Target: a strain normal to the plane of -0.5 % within 0.1 % for AlIn5P6 (Pm). Variable: biaxial strain in the (001) plane. Calculations: PET-MAD-S 1.6+D3(BJ), UPET. Given: calculations can be carried out at -2, -1, +1 and +2 % and at no intermediate or further setting.

First run, at +2 %: -1.2 %. The value is too low. Given that a crystal that is stretched in a plane usually gets thinner across it, the appropriate next setting is +1 %. The run with +1 % gives -0.6 %. The target is -0.5 %, and this result is within the tolerance. Total: two runs.